Which of 12 crystals of three elements has an elastic constant C11 of 53.0 GPa, within 2.0 GPa? We answer this by calculating the elastic constant C11 with vdW-DF-cx in SIESTA 5.4.2, one candidate after the other.

Earlier calculations give the mean nearest-neighbour distance of each candidate, listed in the table below.

```
candidate	structure	mean nearest-neighbour distance (Å)
AgGaS2	P-4m2	2.3738
Hg2PI	R3m	2.6121
KHgCl3	cubic perovskite	2.8169
Li2AgAu	Heusler	2.6930
RbCdSb	P4/nmm	3.2058
ScCuSe2	R-3m	2.3863
ZnCdSe2	P3m1	2.5237
InB3N4	P-43m	1.7141
CsSnCl3	cubic perovskite	3.0223
LiMgSb	half-Heusler	2.7769
LiMgCd	half-Heusler	2.7665
Pb4Bi2O	I4/mmm	2.7675
```

For crystals of three elements, earlier results suggest that the elastic constant C11 is mostly lower when the mean nearest-neighbour distance is larger. The choice of candidates follows this trend.

Our first calculation, for CsSnCl3, gives an elastic constant C11 of 60.5 GPa. Too high, so we choose a larger mean nearest-neighbour distance. The next candidate is RbCdSb (3.2058 Å), which gives 51.8 GPa. Its result is within the tolerance, so the search stops here with this crystal as the answer.